### Tuning the minimum direct gap of SiGe (zinc blende) through the thickness of a hydrogen-capped film with (110) faces

Which thickness of a hydrogen-capped film with (110) faces brings the minimum direct gap of SiGe (zinc blende) to 1.33 eV, give or take 0.06 eV? The answer comes from r2SCAN+rVV10 calculations in VASP. Before these calculations, the crystal structures had been relaxed with r2SCAN. At present, the runs are limited to 3.9, 5.9, 7.9 and 9.8 Å.

The first run, at 7.9 Å, gives 1.45 eV. The value is above the target. With only one run, the direction is not yet known, so 5.9 Å is tried next and gives 1.76 eV. That step moved away from the target. Going to the other side, the run at 9.8 Å gives 1.29 eV. That result is close enough to 1.33 eV, and the search stops after three runs.